Among 13 crystals that contain gallium, the search looks for a band gap of 4.971 eV, allowing 0.200 eV. Each candidate is calculated separately with G0W0@PBE in VASP 6.6.1. Before these calculations, all structures had been relaxed with PBEsol. Candidates, with their mean atomic mass as already known:

```
candidate   structure  mean atomic mass (u)
LiGaTe2         I-42d                  83.0
ScGaB2N4        P-42m                  24.0
Ga2Cu2SeS3         C2                  55.2
Ga3Sb2P          Imm2                  80.6
Y2ScGaN4         P2/m                  43.6
YGa2InN4         P3m1                  49.9
LiGaSe2         P-4m2                  58.7
Ga2AsP         Pmn2_1                  61.3
AlGaO3            R32                  28.9
YGa2InO6        P-3m1                  43.9
BaLiGaP2        I-4m2                  55.2
Ga2O3          Cmc2_1                  37.5
GaIn3P4          Pmm2                  67.3
```

Among crystals that contain gallium, a higher mean atomic mass has mostly gone with a smaller band gap in earlier results. The search uses this as a guide.

The search starts with YGa2InO6, which gives 3.410 eV. Too low. A crystal with a lower mean atomic mass is chosen, AlGaO3 (28.9 u), and gives 6.330 eV. A straight line through the last two results puts the target at a mean atomic mass of about 35.9 u. Of the remaining candidates, Ga2O3 comes nearest (37.5 u) and gives 4.694 eV. After three runs, the search stops without a result. The target was 4.971 eV. The results and the search rule place the mean atomic mass of the wanted crystal between 28.9 u and 37.5 u, and none of the remaining candidates has a mean atomic mass in this interval. The nearest value came from Ga2O3, at 4.694 eV.